Locating the biaxial strain in the (010) plane that yields a desired mean nearest-neighbour distance for Ti2NbN3 (Immm)

The aim is a mean nearest-neighbour distance of 2.065 Å (tolerance 0.003 Å) for Ti2NbN3 (Immm), to be reached by varying the biaxial strain in the (010) plane. Calculations use r2SCAN in VASP 6.6.1. Calculations are available only at -3, -2, -1 and 0 %.

The first run, at 0 %, gives 2.122 Å. The value obtained so far is too high. It is known that stretching a crystal usually moves its atoms apart, so the search moves to -2 % and obtains 2.087 Å. Drawing a straight line through the last two results points to about -3.3 %. The run at -3 %, closest to this, gives 2.065 Å. This value falls inside the tolerance, which concludes the search.